Biaxial strain in the (001) plane and the minimum direct gap of LuTa2InO8 (P2)

The aim is to find the biaxial strain in the (001) plane at which the minimum direct gap of LuTa2InO8 (P2) reaches 4.19 eV, within 0.01 eV. Calculations with r2SCAN in VASP 6.6.1 are used to answer this. Runs can be carried out at -1.5, 0, +1.5 and +3 %, and at no other settings.

Starting at 0 %, the calculation returns 4.33 eV.

Too high a value after one run leaves the direction open, so +3 % is tried next and gives 4.19 eV. At +3 %, the result of 4.19 eV lies within the tolerance, so the search is complete after two runs.